Candidates: 16 crystals that contain gallium. Target: a band gap of 2.565 eV, within 0.050 eV. Method LDA, code VASP 6.6.1, one candidate per run.

The table lists the mean nearest-neighbour distance of every candidate, taken from earlier calculations.

| candidate | structure | mean nearest-neighbour distance (Å) |
|---|---|---|
| Ga2In4As3P3 | Cm | 2.47 |
| Cs2GaFeS4 | C2 | 2.55 |
| Al2GaAsN2 | I-4m2 | 2.02 |
| Mn6GaCuN2 | Fm-3m | 1.99 |
| AlGaIn2S6 | P-6m2 | 2.41 |
| Al2Ga2InAs5 | Imm2 | 2.46 |
| Ga3AlN4 | P-43m | 1.90 |
| Y2ScAlGaIn3N8 | Cm | 2.23 |
| AlGa3In2Sb6 | P3m1 | 2.66 |
| GaTe | rock salt | 2.88 |
| AlGaIn2P4 | P-4m2 | 2.40 |
| Ga5InSb3As3 | P3m1 | 2.52 |
| Ga5As3P2 | I-4m2 | 2.38 |
| MnGaPt | P6_3/mmc | 2.51 |
| YGaN2 | P3m1 | 2.00 |
| ScGaN2 | R-3m | 2.14 |

Trend from earlier results, limited to crystals that contain gallium: larger mean nearest-neighbour distance, mostly smaller band gap. Candidates are picked accordingly. The search starts with AlGaIn2P4, which gives 1.295 eV. Too low. The next choice is Mn6GaCuN2, whose mean nearest-neighbour distance is smaller at 1.99 Å. It yields 0.000 eV. Mn6GaCuN2 does not follow the rule of thumb: its result moved away from the target. Other factors besides mean nearest-neighbour distance play a part. To bring the value up, Ga3AlN4 is taken next, with a smaller mean nearest-neighbour distance of 1.90 Å. It gives 2.533 eV. The target value 2.565 eV is met by this crystal, and the search stops.